**Finding the biaxial strain in the (001) plane that gives Al4As3P (Pmm2) a wanted density**

We want the density of Al4As3P (Pmm2) to come to 3.242 g/cm³, within 0.005 g/cm³, by changing the biaxial strain in the (001) plane. Calculations with LAK in VASP show when it does. Keep in mind that runs can be done at 0, +1, +2 and +3 % and nowhere in between.

At 0 %, the first result is 3.310 g/cm³. The value is too high. Since stretching a crystal usually lowers its density, the next setting to try is +2 %, which gives 3.239 g/cm³.

That is close enough to 3.242 g/cm³, so we stop. An interpolation between the runs puts exactly 3.242 g/cm³ at about +1.92 %.